Goal: find which of 12 crystals of four elements has a Debye temperature of 247 K, within 20 K. The Debye temperature is calculated for one candidate at a time with RPBE in SIESTA 5.4.2.

The candidates, with mean nearest-neighbour distance as known from earlier calculations:

```json
[
  {"candidate": "Na2TaNbO6", "structure": "P4/mmm", "mean nearest-neighbour distance (Å)": 2.1630},
  {"candidate": "TiCdSO2", "structure": "P4/mmm", "mean nearest-neighbour distance (Å)": 2.2117},
  {"candidate": "Y2ScAlN4", "structure": "P2/m", "mean nearest-neighbour distance (Å)": 2.2798},
  {"candidate": "Ba2TaAlO6", "structure": "Fm-3m", "mean nearest-neighbour distance (Å)": 2.1850},
  {"candidate": "Cs2LiLaCl6", "structure": "Fm-3m", "mean nearest-neighbour distance (Å)": 2.9525},
  {"candidate": "RbPb2PBr2", "structure": "P-6m2", "mean nearest-neighbour distance (Å)": 3.2526},
  {"candidate": "ZnCd2Te2S", "structure": "P3m1", "mean nearest-neighbour distance (Å)": 2.7064},
  {"candidate": "CsRbPtCl6", "structure": "F-43m", "mean nearest-neighbour distance (Å)": 2.6753},
  {"candidate": "TaNbAg2O6", "structure": "R3", "mean nearest-neighbour distance (Å)": 2.0588},
  {"candidate": "Rb2CdHgF6", "structure": "Fm-3m", "mean nearest-neighbour distance (Å)": 2.4701},
  {"candidate": "ScGaCu2O4", "structure": "P-3m1", "mean nearest-neighbour distance (Å)": 1.9420},
  {"candidate": "GaInCu2O4", "structure": "P-3m1", "mean nearest-neighbour distance (Å)": 1.9595}
]
```

The choice follows earlier results for crystals of four elements: those with a larger mean nearest-neighbour distance mostly have a lower Debye temperature. First candidate: GaInCu2O4, with a Debye temperature of 333 K. The value lies above the target. A larger mean nearest-neighbour distance is called for, and Na2TaNbO6, at 2.1630 Å, gives 627 K. For Na2TaNbO6 the value moved away from the target, against the rule of thumb. The mean nearest-neighbour distance alone does not decide, and the search continues. Since the value is too high, Cs2LiLaCl6 is tried next for its larger mean nearest-neighbour distance of 2.9525 Å. It gives 169 K. Following a straight line through the last two results, a mean nearest-neighbour distance of about 2.8180 Å should fit. ZnCd2Te2S, with 2.7064 Å, is the nearest remaining and gives 169 K. That is below the target, so the next candidate should have a smaller mean nearest-neighbour distance: Rb2CdHgF6, whose mean nearest-neighbour distance is 2.4701 Å. It gives 242 K. Close enough to 247 K, so this crystal is the one looked for.